Aim: the share of Si replaced by Ge that brings the volume per atom of ZrHfCo4Si4 (Cmmm) to 13.78 Å³, within 0.05 Å³. Method: PBEsol in Quantum ESPRESSO 7.5. I can run the calculations only at the following settings: 0, 25, 50, 75 and 100 %.

I start at 50 %. The result is 13.53 Å³.

The result falls short of the target. To see which way to move, I make a second run at 75 %, which gives 13.79 Å³.

This is close enough to 13.78 Å³, so no further run is needed.